Finding the thickness of a film with (100) faces that gives TiSi (Pnma) a chosen mean nearest-neighbour distance

At which thickness of a film with (100) faces does the mean nearest-neighbour distance of TiSi (Pnma) come to 2.4411 Å, within 0.0008 Å? Calculations with PET-OMAD-S in UPET give the answer. Results can be looked up for the settings 6.5, 9.8, 13.1 and 16.3 Å, but not for any intermediate setting.

Starting at 13.1 Å, we obtain 2.4548 Å. That is too high, and one run alone does not show which way to go, so a second run is made at 6.5 Å. It gives 2.4414 Å. The result lies within the tolerance, and no further runs are needed.